For Ga2SeS (single layer), the share of Se replaced by Te giving a lattice parameter b of 6.606 Å, within 0.010 Å, was sought. The runs used r2SCAN in GPAW. Runs were available for 0, 25, 50, 75 and 100 %, and only for these.

Starting at 100 %, the calculation returned 6.632 Å.

Next came 75 %, which gave 6.572 Å. It was chosen because the first run, made at an extreme setting, had given a value that was too high, leaving settings on one side only.

No setting met the tolerance. The target of 6.606 Å lay between the results for the neighbouring settings 75 % and 100 %, but neither was close enough. The closest was 100 %, with 6.632 Å, and a straight line between the two results reached the target at about 89 %.